# Na2MoO4 (spinel): adjusting the biaxial strain in the (111) plane to reach a given in-plane stress

In this exercise we ask at which biaxial strain in the (111) plane the in-plane stress of Na2MoO4 (spinel) reaches 0.744 GPa, within 0.100 GPa. We answer the question with PBE calculations in SIESTA. The calculations in this exercise can only be run at the following settings: -1.5, -0.75, +0.75 and +1.5 %.

As a starting point we take +1.5 %, and the result is 1.361 GPa. Since the value is too high and more stretching needs more tensile stress, there is no need to test settings on the other side. The next run, at -0.75 %, produces -0.760 GPa.

A straight line through the last two runs reaches the target at about +0.85 %. The nearest available setting is +0.75 %, and it gives 0.732 GPa. This result is within the tolerance, which completes the search.